Screening crystals of two elements for a target minimum direct gap

To find which of 9 crystals of two elements reaches a minimum direct gap of 2.606 eV (within 0.100 eV), candidates were run one by one with MS2 in VASP. Relaxation of the crystal structures had been carried out with PBEsol beforehand. Listed below is the mean atomic mass of each candidate, known in advance.

\begin{tabular}{lr}
\hline
candidate & mean atomic mass (u) \\
\hline
Sc2O3 (C2/m) & 27.58 \\
SiO2 (P3\_121) & 20.03 \\
TiO2 (I4\_1/amd) & 26.62 \\
GeO2 (rutile) & 34.88 \\
Ge3N4 (I-43d) & 39.13 \\
Lu2O3 (P-3m1) & 79.59 \\
RhAs2 (P2\_1/c) & 84.25 \\
SiSn (zinc blende) & 73.40 \\
SbO2 (C2/c) & 51.25 \\
\hline
\end{tabular}

Guided by earlier results for crystals of two elements, where a higher mean atomic mass mostly came with a smaller minimum direct gap, the search picks candidates accordingly. Run 1: TiO2, with 2.862 eV. The value is above target. A higher mean atomic mass should help, so Sc2O3 (mean atomic mass 27.58 u) was run next and gives 4.398 eV. Contrary to the trend, Sc2O3 moves the result away from the target. The search proceeds with mean atomic mass as a rough guide only. With the result too high, the search moves to SbO2, whose mean atomic mass is 51.25 u, a higher value. It yields 2.578 eV. That matches the target of 2.606 eV, and the search ends after three runs.